I looked for the pressure at which TaB2 (P6/mmm) has a maximum zone-centre phonon frequency without LO shift of 804.0 cm⁻¹, within 2.0 cm⁻¹. The runs used PBE in GPAW. The calculations can only be done at 0, 3, 6 and 9 GPa, so those are the values to pick from.

At 0 GPa, the result was 790.6 cm⁻¹. The value from the first run was too low, and that run already used an extreme setting. So the search can only go one way. 3 GPa comes next and gives 802.7 cm⁻¹. This lies within the tolerance of the target. The search took two runs.